**Screening sheets that contain phosphorus for a chosen ionisation energy**

Among 8 sheets that contain phosphorus, we look for one whose ionisation energy equals 4.905 eV to within 0.030 eV. The ionisation energy is calculated with r2SCAN+rVV10 in VASP, one candidate after another. The table below gives the band gap of every candidate, taken from earlier calculations.

```
candidate,form,band gap (eV)
AgBiP2Se6,2 layers,1.8
CrPS4,single layer,1.4
MnPS3,single layer,0.9
PbPTe3,2 layers,1.2
MgSnP2S6,2 layers,2.0
BP,"turned 180°, B over a hollow",0.7
SnPHO3,single layer,4.4
SnPS3,3 layers,1.7
```

Within sheets that contain phosphorus, earlier results show that a higher ionisation energy is mostly found together with a larger band gap, and we let this guide the choice.

1. The search opens with CrPS4, whose calculated ionisation energy is 6.134 eV.
2. This is too high, so a crystal with a smaller band gap is chosen next: BP, with a band gap of 0.7 eV. It gives 4.902 eV.

With this result inside the tolerance, we have found the crystal we were looking for.